### Which pressure gives GeSnTeS (P4/mmm) the density we want

We want the pressure at which GeSnTeS (P4/mmm) has a density of 5.62 g/cm³, give or take 0.04 g/cm³. I used PBE in Quantum ESPRESSO to find it. The settings available to me are 0, 2, 4 and 8 GPa, and nothing in between.

Starting at 0 GPa, I got 5.41 g/cm³. The current value is too low. The relevant fact here is that pressure raises the density. Following it, the next setting is 2 GPa. That run gives 5.62 g/cm³. That result meets the target within the tolerance. No further runs are needed.